### Which biaxial strain in the (001) plane gives Al3SbAs2 (Imm2) the mean nearest-neighbour distance we want?

I want the mean nearest-neighbour distance of Al3SbAs2 (Imm2) to come to 2.4726 Å, within 0.0010 Å, and I search for the biaxial strain in the (001) plane that achieves this with r2SCAN+D3(BJ) calculations in VASP. You can choose among -2, -1, 0, +1 and +2 %, since these are the settings at which runs can be done.

My first run, at -2 %, gives 2.4659 Å. The current result is too low. I use the fact that stretching a crystal usually moves its atoms apart to choose the side, and run 0 %. The result is 2.4806 Å. I fit a straight line to the last two runs and read off about -1.1 %. The run at -1 %, the nearest available setting, gives 2.4732 Å. That is within the tolerance, which ends the search.

The table below lists all the runs I have just described, in the order in which I made them.

| strain (%) | mean nearest-neighbour distance (Å) |
|---|---|
| -2 | 2.4659 |
| 0 | 2.4806 |
| -1 | 2.4732 |